# NiPt (P4/mmm): determination of the biaxial strain in the (100) plane required for a specified volume per atom

This memo sets out a search for the biaxial strain in the (100) plane giving NiPt (P4/mmm) a volume per atom of 13.52 Å³ within 0.03 Å³, using r2SCAN-L calculations in VASP. Only the settings -1.2, 0, +1.2 and +2.4 % are available for calculation.

At 0 % the result is 13.36 Å³.

It is known that stretching a crystal usually gives it more volume. As the present value is too low, the next run uses +1.2 %, which returns 13.54 Å³. That lies within tolerance, and no further runs are needed.